To find the strain along [1-100] under uniaxial stress at which NiO (R-3m) has a uniaxial stress of -5.387 GPa within 0.500 GPa, runs at several settings are calculated with HSE06 in the unnamed plane-wave code. Calculations are available only at -2, -1, +1 and +2 %.

A first run at +2 % yields 5.162 GPa. The value found up to this point is too high. More stretching needs more tensile stress, so the search moves to +1 %, where the result is 2.602 GPa. A straight line through the last two runs reaches the target at about -2.1 %. The nearest available setting is -2 %, which gives -5.289 GPa. The result is within the tolerance, and with that the search is complete after three runs.